Which biaxial strain in the (0001) plane gives BN (P6_3/mmc) a density of 2.26 g/cm³, within 0.01 g/cm³? To find out, we calculate the density with r2SCAN+rVV10 in the unnamed code at several settings. The choice is restricted to -1, 0, +1 and +2 %, since these are the only settings at which a run can be made.

At 0 %, the starting point, the result is 2.31 g/cm³. So far the value is too high. Physics gives a clear hint here: stretching a crystal usually lowers its density. Following that hint, we move to +1 % and obtain 2.26 g/cm³. This meets the tolerance, and no further runs are needed.